We seek, among 14 crystals of space group Cm, a crystal whose minimum direct gap equals 0.6 eV to within 0.1 eV, calculating the minimum direct gap of each candidate in turn with SIESTA 5.4.2 using WC. All crystals were first relaxed at the PBEsol level, and these structures were then used throughout.

For all candidates the mean atomic mass is available in advance, as the following table shows.

| candidate | mean atomic mass (u) |
|---|---|
| ZrTi2Pb3O9 | 64 |
| LaAs3O8 | 41 |
| AlGaInN3 | 42 |
| Ga2SiGeO7 | 32 |
| Cd2Sn2SeS3 | 80 |
| Ge2Bi2Te4Se | 128 |
| Mg4Pb4SeS7 | 77 |
| In2SiGeO7 | 40 |
| Al2SiGeO7 | 24 |
| BiSbTe2Se2 | 124 |
| Si4GeSn | 51 |
| Sc2SiGeO7 | 28 |
| Mg2GeSnO6 | 34 |
| Al3InO6 | 29 |

Earlier results for crystals of space group Cm show that those with a higher mean atomic mass mostly have a smaller minimum direct gap, and this trend guided the choice of candidates.

The first calculation, for AlGaInN3, returns 1.4 eV.

As the result exceeds the target, the search turns to a crystal with a higher mean atomic mass, namely ZrTi2Pb3O9 (64 u), and obtains 2.5 eV.

Contrary to the guiding rule, the result for ZrTi2Pb3O9 lies further from the target, so factors other than the mean atomic mass also play a part. Because the last value is too high, Ge2Bi2Te4Se is chosen next for its higher mean atomic mass of 128 u, yielding 0.3 eV.

Joining the last two results by a straight line suggests a mean atomic mass near 119 u. The nearest remaining candidate is BiSbTe2Se2, with 124 u, for which the result is 0.4 eV.

Since the target is undershot, the next candidate is Cd2Sn2SeS3, whose mean atomic mass is lower at 80 u, and it returns 0.6 eV.

With a result of 0.6 eV, Cd2Sn2SeS3 satisfies the target of 0.6 eV, and the search ends after five runs.